This section finds the thickness of a film with (010) faces at which MgCd2HgSe4 (Cm) has a minimum direct gap of 1.39 eV, within 0.03 eV. The runs use PBEsol in VASP 6.6.1. The available runs are limited to 4.3, 6.4, 8.6 and 10.7 Å.

The first setting is 6.4 Å. It gives 1.51 eV. This is above the target. A second run, at 4.3 Å, is needed to find the direction. It gives 1.90 eV. The last step went the wrong way. The next run is at 8.6 Å, on the other side. It gives 1.40 eV. This lies close enough to the target of 1.39 eV. The search stops after three runs.